Screening sheets that contain antimony for a target electron affinity

I search 15 sheets that contain antimony for an electron affinity of 4.589 eV, within 0.030 eV. Each candidate gets its own r2SCAN calculation in the unnamed plane-wave code.

Here is the mean nearest-neighbour distance for each candidate, as known from earlier calculations.

| candidate | mean nearest-neighbour distance (Å) |
|---|---|
| Pb3Bi5SbTe12 | 3.115 |
| BiSbTeS2 | 2.809 |
| Ge3BiSb5Te12 | 2.979 |
| Bi2Sb2Te3Se3 | 2.903 |
| Bi5SbTe9 | 3.080 |
| Bi2Sb2Te3S3 | 2.808 |
| BiSb3Te4Se2 | 2.967 |
| Sn3BiSb5Te12 | 3.061 |
| Y2Sb4Te9 | 3.002 |
| Pb3Bi2Sb4Te12 | 3.091 |
| In2Sb4Te9 | 2.981 |
| MnSb2F12 | 1.910 |
| Bi2Sb4Te6Se3 | 2.937 |
| Bi2Sb2Te4SeS | 2.911 |
| Pb3BiSb5Te12 | 3.092 |

The choice follows a trend from earlier results for sheets that contain antimony: a larger mean nearest-neighbour distance mostly comes with a smaller electron affinity.

The first candidate is BiSb3Te4Se2, with an electron affinity of 4.344 eV. The result falls short, so a crystal with a smaller mean nearest-neighbour distance comes next. For Bi2Sb2Te3S3 (2.808 Å) I get 4.643 eV. The linear estimate from the last two results points to a mean nearest-neighbour distance of about 2.837 Å. BiSbTeS2 is nearest among those left, with 2.809 Å, and comes out at 4.815 eV. With BiSbTeS2, the result gets worse instead of better, so the mean nearest-neighbour distance does not settle everything. Since the result lies above the target, I pick Bi2Sb4Te6Se3, whose mean nearest-neighbour distance is larger at 2.937 Å. It gives 4.522 eV. Going by a straight line through the last two results, the target lies near a mean nearest-neighbour distance of 2.908 Å. The closest remaining candidate is Bi2Sb2Te4SeS, at 2.911 Å, which gives 4.378 eV. The result for Bi2Sb2Te4SeS moves away from the target, against the rule of thumb, so the mean nearest-neighbour distance is not all that counts. Since the result lies below the target, I pick Bi2Sb2Te3Se3, whose mean nearest-neighbour distance is smaller at 2.903 Å. It gives 4.585 eV. That is within the tolerance, so this is the crystal the search was for.